We seek, among 10 crystals of space group P6_3mc, a crystal with a band gap of 0.61 eV to within 0.08 eV. Each candidate is calculated in turn with WC, using FLEUR MaX-R8.1. It should be said that the structures were not relaxed in these calculations but had been relaxed beforehand with PBE. Each candidate's mean atomic mass is known beforehand, as the following table shows.

| candidate | mean atomic mass (u) |
|---|---|
| MgHgTe2 | 120.0 |
| MgSe | 51.6 |
| SnC | 65.4 |
| HgS | 116.3 |
| TiCuSn | 76.7 |
| ZnS | 48.7 |
| MgHgPtSi | 112.0 |
| CdS | 72.2 |
| HfSiC2 | 57.6 |
| TaC | 96.5 |

Earlier results for crystals of space group P6_3mc show that those with a higher mean atomic mass mostly have a smaller band gap. This guides the choice among the candidates.

Taking MgHgPtSi as the first candidate, we obtain a band gap of 0.00 eV.

As the last result is too low, we move to TaC, whose mean atomic mass is lower at 96.5 u, and obtain 0.00 eV.

Since the result falls short of the target, we turn to a lower mean atomic mass and take TiCuSn, with 76.7 u, which gives 0.00 eV.

To raise the result, a crystal with a lower mean atomic mass is chosen, namely HfSiC2 at 57.6 u, and it yields 0.98 eV.

A linear estimate through the last two points gives a mean atomic mass of about 64.8 u for the target. The remaining candidate closest to this is SnC, with 65.4 u, and the calculation gives 0.66 eV.

The value lies within the tolerance, so this is the crystal the search was meant to find.